### TeH4C9N2 (C2/m): the biaxial strain in the (001) plane that gives a chosen density

The question here is the biaxial strain in the (001) plane at which the density of TeH4C9N2 (C2/m) comes to 2.608 g/cm³, within 0.008 g/cm³. It is answered by calculations with r2SCAN+D3(BJ) in the unnamed code. Calculations can be done at -2, -1, 0, +1 and +2 % and at no other setting.

The first value, obtained at +1 %, is 2.523 g/cm³.
It is known that stretching a crystal usually lowers its density. With the current value too low, the search continues at −1 %, which yields 2.602 g/cm³.
This meets the target. The setting −1 % gives 2.602 g/cm³, reached in two runs.